Searching among crystals that contain selenium for a target band gap

We want a crystal with a band gap of 0.74 eV, within 0.08 eV, from a list of 13 crystals that contain selenium. Method: PBE+D3, program: CP2K, one candidate per run. Earlier calculations give the formation energy for all candidates, collected in this table.

| candidate | structure | formation energy (eV/atom) |
|---|---|---|
| GaIn2SeS3 | P3m1 | -0.578 |
| SnSeS | P2_1/m | -0.372 |
| K5NaSe3 | P-62m | -0.981 |
| Ca5Se4O | I4/mmm | -2.137 |
| Zn2HgTe2Se | I-4m2 | -0.453 |
| Cd5Hg3SeS7 | R3m | -0.546 |
| BaSe2 | C2/c | -1.405 |
| Na2Li2SeS3 | P3m1 | -0.953 |
| BiSbSe2Cl2 | P2_1/m | -0.631 |
| Sn3Se2S4 | P3m1 | -0.393 |
| LiIn2AgSe4 | I-4 | -0.683 |
| Zn2Cd2SeS3 | Amm2 | -0.771 |
| Na3Li5Se4 | P-43m | -1.162 |

For crystals that contain selenium, past results show formation energy and band gap mostly moving in opposite directions: a higher formation energy, a smaller band gap. That steers the search.

Starting with Na3Li5Se4: 2.70 eV.

Since the value exceeds the target, the next candidate is SnSeS, whose formation energy is higher at -0.372 eV/atom. Its result is 0.64 eV.

Going by a linear estimate, the target sits at a formation energy of about -0.410 eV/atom. We ran Sn3Se2S4 (-0.393 eV/atom), the closest left, and got 0.81 eV.

That matches 0.74 eV within the tolerance, so this is our crystal.